To locate the strain along [001] under uniaxial stress that brings the transverse strain of ScTaSi2O8 (I-4m2) to 0.7 % (tolerance 0.1 %), we carried out a series of PBE calculations with VASP 6.6.1. Calculations are available only at the following settings: -2, -1, +1 and +2 %.

We began at +2 %, which yields -0.6 %. Because a crystal that is stretched in one direction usually shrinks across it, a value that is too low indicates on which side the target lies. The next run was therefore made at +1 % and yielded -0.3 %. A straight line through the last two runs reaches the target at about -2.3 %. The nearest available setting, -2 %, gives 0.6 %. This agrees with the target of 0.7 % within the tolerance, and the search ends after three runs.